## Screening crystals that contain antimony for a set Fermi velocity

Using MS2 in GPAW, we calculate the Fermi velocity of 9 crystals that contain antimony, one at a time, until we find one at 8.64 ×10⁵ m/s within 0.10 ×10⁵ m/s. All calculations start from crystal structures relaxed with PBEsol. The following table gives the known mean atomic mass for every candidate.

```
candidate              mean atomic mass (u)
CdCuSb (half-Heusler)                  99.2
GeSb (rock salt)                       97.2
CdHgSb (half-Heusler)                 144.9
AuSbS2 (R-3m)                          95.7
CdAuSb (half-Heusler)                 143.7
GaBSbAs (P3m1)                         69.3
GeSn2Sb (Cm)                          108.0
TiNiSb (half-Heusler)                  76.1
CdAgSb (half-Heusler)                 114.0
```

Earlier results for crystals that contain antimony show that those with a higher mean atomic mass mostly have a higher Fermi velocity as well. We use this to guide the choice among the candidates.

The search opens with TiNiSb, whose calculated Fermi velocity is 3.06 ×10⁵ m/s. The result is below the target. We therefore move to a higher mean atomic mass and try CdAgSb (114.0 u), which gives 9.17 ×10⁵ m/s. Joining the last two results with a straight line points to a mean atomic mass of about 110.7 u. Among the remaining crystals, GeSn2Sb is closest with 108.0 u. It yields 9.56 ×10⁵ m/s. With GeSn2Sb we ended up further from the target, contrary to the rule of thumb. Clearly mean atomic mass does not decide everything, and we continue. We are too high, which points to a crystal with a lower mean atomic mass. With 99.2 u, CdCuSb fits, and it gives 8.62 ×10⁵ m/s. That does it: CdCuSb gives 8.62 ×10⁵ m/s, close enough to 8.64 ×10⁵ m/s, and we needed four runs.